# Finding the strain along [110] under uniaxial stress that gives LaNi2P2 (I4/mmm) a set volume per atom

Using PBE in VASP 6.6.1, we searched for the strain along [110] under uniaxial stress giving a volume per atom of 15.618 Å³ for LaNi2P2 (I4/mmm), to within 0.010 Å³. The available runs covered -2, -1, 0, +1 and +2 % and no other settings.

We started at 0 %, which gave 15.515 Å³.

+1 % came next and gave 15.567 Å³. It was chosen because the value had been too low and stretching a crystal usually gives it more volume.

A straight line through the last two runs reached the target at about +2.0 %. The nearest available setting was +2 %, which gave 15.621 Å³.

This met the target of 15.618 Å³ within the tolerance after three runs in total.